# Finding the biaxial strain in the (010) plane at which MoSiGe (Cmcm) reaches a target volume per atom

Calculations at the PET-MAD-S 1.6 level in UPET 0.3.1 were used to locate the biaxial strain in the (010) plane at which MoSiGe (Cmcm) attains a volume per atom of 14.34 Å³, to within 0.05 Å³. Runs can be carried out only at -2, -1, 0, +1 and +2 %, with no intermediate settings.

At 0 %, the initial run returns 14.12 Å³.

It is known that stretching a crystal usually gives it more volume. As the value reached so far is too low, the search moves to the side this points to, where +2 % gives 14.64 Å³.

From a straight line through the last two points, the target should lie at roughly +0.8 %. The run at +1 %, the nearest setting available, yields 14.37 Å³.

This value is within the tolerance, so the search ends after three runs.